Among 12 crystals that contain bismuth, I searched for one with a maximum zone-centre phonon frequency without LO shift of 695.16 cm⁻¹, within 20.00 cm⁻¹. The calculations used MACE-MPA-0 in MACE, one candidate per run.

The bulk modulus of every candidate is already known from earlier calculations. I have listed them below.

```
candidate       structure  bulk modulus (GPa)
ScTi2BiO6              R3              156.29
MgBi2O6              Cmmm              114.14
NbBiO4               Cmmm              158.18
AlGaBi2            Pmc2_1               44.35
Ca2Mg4Bi3As            Cm               37.54
LiTi2BiO6          P4/mmm              168.63
LiSn2BiO6          P4/mmm              149.87
AgBi3          Cu3Au type               46.47
GaInBi2              P3m1               34.01
Zr2GaBiTe2          P-4m2               80.24
LiAgBi2O6             R32               93.40
Al12BiSb4AsP6          Cm               70.30
```

For crystals that contain bismuth, earlier results link the two properties. Those with a higher bulk modulus mostly have a higher maximum zone-centre phonon frequency without LO shift. I picked candidates on that basis.

The first candidate is AgBi3. Its maximum zone-centre phonon frequency without LO shift comes out as 45.91 cm⁻¹. The result is below the target. I moved to a crystal with a higher bulk modulus, LiTi2BiO6 with 168.63 GPa. It comes out at 784.64 cm⁻¹. From the last two runs, a linear estimate gives a bulk modulus of roughly 153.83 GPa. ScTi2BiO6 has 156.29 GPa, the nearest of those left. The result is 484.11 cm⁻¹. The linear estimate from the last two results points to a bulk modulus near 164.96 GPa. The closest remaining candidate is NbBiO4, with 158.18 GPa. Its result is 706.67 cm⁻¹. That matches the target of 695.16 cm⁻¹. The search ends with this crystal, after four runs.